Among 12 crystals that contain copper, we seek one whose mean nearest-neighbour distance is 2.577 Å within 0.020 Å, calculating candidates one by one with LAK in VASP. The table gives the known mean atomic mass of every candidate.

```
candidate         mean atomic mass (u)
Cu2WSnO6 (R-3)                      53
ZrCu (CsCl type)                    77
AlCu (CsCl type)                    45
NiCu (R-3m)                         61
Ta3Cu2 (P-3m1)                     134
CuPt (R-3m)                        129
AlCu3 (Fm-3m)                       54
ZnCu (CsCl type)                    64
NbCu2Pt (P4/mmm)                   104
LiCuPt (Imma)                       89
GaCuS2 (P3m1)                       49
Sr2CuWO6 (I4/m)                     52
```

For crystals that contain copper, earlier results link a higher mean atomic mass with a larger mean nearest-neighbour distance in most cases, which indicates where to look next. GaCuS2 comes first and gives 2.326 Å. The value is too low, which points to a higher mean atomic mass. The next candidate, ZrCu at 77 u, gives 2.870 Å. The last two results, taken along a straight line, suggest a mean atomic mass of roughly 62 u. Among the candidates left, NiCu with 61 u is the closest match and gives 2.526 Å. From a linear estimate, the target should correspond to a mean atomic mass of about 63 u. Next is ZnCu, whose mean atomic mass of 64 u is nearest to that, giving 2.582 Å. With this result the crystal sought is found, and no further candidates are examined.